**ZrSi2 (Cmcm): adjusting thickness of a film with (001) faces to obtain a required density of states near the Fermi level**

At which thickness of a film with (001) faces does the density of states near the Fermi level of ZrSi2 (Cmcm) reach 0.392 states/eV per atom, within 0.008 states/eV per atom? This is determined here through PBEsol calculations in VASP. Only the settings 3.7, 5.5, 7.3 and 9.1 Å are accessible to the calculations.

The first run, at 5.5 Å, gives 0.481 states/eV per atom. Since the value is too high and the direction is not yet known, 7.3 Å is tried next. The result is 0.393 states/eV per atom. This meets the target within the tolerance. The search concludes after two runs.